Which of the crystals of space group C2/m that contain oxygen meets a set bulk modulus

Which of 16 crystals of space group C2/m that contain oxygen has a bulk modulus of 93 GPa, within 4 GPa? We calculate the bulk modulus one candidate at a time with MACE-MPA-0 in MACE.

The table below lists the formation energy for each candidate, as known from earlier calculations.

| candidate | formation energy (eV/atom) |
|---|---|
| BaAu2PbO4 | -1.175 |
| Mg3ZnCd2O6 | -1.986 |
| Mg3ZnO4 | -2.488 |
| Li3GaIn2O6 | -1.911 |
| LiPbIO | -1.337 |
| Ca6Ge2SO | -1.310 |
| ScAlCu2O4 | -2.305 |
| MgZnCdO3 | -1.750 |
| CdSnO3 | -1.506 |
| Y2O3 | -3.664 |
| MgHfO3 | -3.306 |
| ZrGeO4 | -2.593 |
| ScInSi2O7 | -2.869 |
| HfTiZn2O6 | -2.642 |
| Sr2HfRuO6 | -2.734 |
| Ti3GeO8 | -2.817 |

Among crystals of space group C2/m that contain oxygen, a higher formation energy has mostly gone with a lower bulk modulus in earlier results, and the search uses this as a guide.

The first candidate is ZrGeO4, with a bulk modulus of 128 GPa. Too high. Moving to a higher formation energy, we try Li3GaIn2O6 (-1.911 eV/atom) and get 94 GPa. Here the search ends, since this is the crystal that was looked for.